We sought the biaxial strain in the (0001) plane at which the density of ZrV2Se5S (P3m1) reaches 5.75 g/cm³, within 0.01 g/cm³, using PBE+D3(BJ) calculations in GPAW 26.7.0. Runs can be carried out only at -3.6, -2.4, -1.2 and 0 %, with no intermediate settings.

At -3.6 %, the initial run returns 5.92 g/cm³. With the current value too high, the choice of the next setting follows from the fact that stretching a crystal usually lowers its density. Accordingly, -1.2 % is calculated next and yields 5.76 g/cm³. The result lies close enough to 5.75 g/cm³ to fall within the tolerance, and no further runs are needed.